Target: an effective hole mass of 1.69 mₑ for Cd2SeSO8 (Amm2), within 0.01 mₑ. Setting varied: biaxial strain in the (001) plane. Each run is calculated with PBE in VASP. Only the settings -1.6, -0.8, 0, +0.8 and +1.6 % are supported for runs.

Starting at 0 %, the run returns 1.73 mₑ. The result lies above the target. To find the direction, a second run at +0.8 % is needed, and it gives 1.82 mₑ.

The last step went the wrong way. The next run is at −0.8 %, on the other side, and gives 1.69 mₑ. With this result inside the tolerance, the workflow finishes after three runs.